Searching films with (10-10) faces that contain carbon for a target work function

Using r2SCAN in the unnamed plane-wave code, we calculate the work function of 10 films with (10-10) faces that contain carbon one by one until one reaches 3.55 eV, within 0.07 eV. Previous calculations provide the mean nearest-neighbour distance of each candidate. They are listed in the table below.

| candidate | crystal structure | film | mean nearest-neighbour distance (Å) |
|---|---|---|---|
| Ti2GaC(10-10) | P6_3/mmc | 7.9 Å | 2.2314 |
| Ti2CN(10-10) | R-3m | 4.3 Å | 1.9637 |
| ZrTa2C3(10-10) | P-3m1 | 5.5 Å | 2.0304 |
| Y2CO(10-10) | R-3m | 5.0 Å | 2.2299 |
| Mo2C(10-10) | P-31m | 9.0 Å | 2.0576 |
| TaVC2(10-10) | R-3m | 3.6 Å | 2.0232 |
| Re2C(10-10) | P6_3/mmc | 5.0 Å | 2.0362 |
| Ta2C(10-10) | CdI2 type | 13.4 Å | 2.1591 |
| CdCN2(10-10) | R-3m | 4.1 Å | 1.4720 |
| LiC6(10-10) | P6/mmm | 7.5 Å | 1.4829 |

Within films with (10-10) faces that contain carbon, the work function has mostly been smaller where the mean nearest-neighbour distance is larger, according to earlier results. This rule, limited to films with (10-10) faces that contain carbon, steers the choice of candidates.

1. We begin with CdCN2(10-10). Its work function comes out as 5.37 eV.
2. That is too high, so the next candidate has a larger mean nearest-neighbour distance: Ta2C(10-10), with 2.1591 Å. It gives 3.69 eV.
3. Joining the last two results by a straight line, the target falls at a mean nearest-neighbour distance of roughly 2.2164 Å. Among those left, Y2CO(10-10) with 2.2299 Å is nearest, and its result is 3.38 eV.

After three runs, the search ends without a match. The results so far and the rule that guided the search place the wanted crystal at a mean nearest-neighbour distance between 2.1591 Å and 2.2299 Å, yet none of the untried candidates falls in that range. The closest result was that of Ta2C(10-10), at 3.69 eV.